Which strain along [010] under uniaxial stress gives the target density in Hf6CN5 (C2/m)

Runs in VASP with PBEsol are used to find the strain along [010] under uniaxial stress at which the density of Hf6CN5 (C2/m) comes to 14.070 g/cm³, to within 0.008 g/cm³. The available settings are -2.4, -1.6, -0.8 and 0 %, and no others.

Starting at −0.8 %, the value comes out at 13.956 g/cm³.
So far the result is too low. It is known that stretching a crystal usually lowers its density. The search therefore moves to −1.6 %, which gives 14.009 g/cm³.
A straight line through the last two runs reaches the target at about −2.52 %. The nearest available setting, −2.4 %, gives 14.067 g/cm³.
The result is within the tolerance. The search is complete after three runs.